At which pressure does the density of FeNi (CsCl type) come to 8.26 g/cm³, within 0.02 g/cm³? We find out with PBE in GPAW. We can run the calculation only at 0, 2.5, 5 and 7.5 GPa.

At 0 GPa the calculation gives 8.15 g/cm³. Here pressure raises the density. Our result is too low, so 2.5 GPa is the sensible next step. It yields 8.26 g/cm³. We are within the tolerance now, and the search stops after two runs.